Search over strain along [0001] under uniaxial stress for a target transverse strain of GaAlP2 (P3m1)

The aim is to find the strain along [0001] under uniaxial stress at which GaAlP2 (P3m1) has a transverse strain of -0.138 % to within 0.030 %. Each run is a GFN1-xTB calculation in tblite. No settings other than -1.6, -0.8, +0.8 and +1.6 % can be run.

The first run, at +1.6 %, gives -0.298 %. Because a crystal that is stretched in one direction usually shrinks across it, a value that is too low points to -0.8 % as the next setting. That run gives 0.162 %. A straight line through the last two results puts the target near +0.77 %. We run the nearest available setting, +0.8 %, and get -0.150 %. With the result this close to -0.138 %, within the tolerance, no further runs are needed. The search took three runs.

Below is a list of all runs, from first to last.

```
strain (%),transverse strain (%)
1.6,-0.298
-0.8,0.162
0.8,-0.150
```